Which of the crystals of space group I4/mmm that contain oxygen has the density we are after?

This example shows how to search 15 crystals of space group I4/mmm that contain oxygen for a density of 5.71 g/cm³, to within 0.20 g/cm³, by calculating the density of one candidate at a time with r2SCAN in GPAW.

Before we start, here is the mean atomic mass of each candidate, which is known in advance.

```
candidate  mean atomic mass (u)
Sr2CuO4                      43
Ba2SnO4                      65
Sr2MnO4                      42
TlO                         110
BaCu2O2                      59
K2HgO2                       62
CaO2                         24
Sr2WO4                       60
SrO2                         40
Y2TeO2                       67
NbPb2O4                      82
Zr2HfO6                      51
Ba3SnO4                      74
BaO2                         56
Ba2IrO4                      76
```

Earlier results for crystals of space group I4/mmm that contain oxygen show that those with a higher mean atomic mass mostly have a higher density. We use this to guide our choice.

Our first calculation is for Ba3SnO4, and it gives 6.17 g/cm³. That is too high, so we pick a crystal with a lower mean atomic mass: Y2TeO2, whose mean atomic mass is 67 u. It gives 5.86 g/cm³. The result is near enough to 5.71 g/cm³, and this crystal is the one we wanted.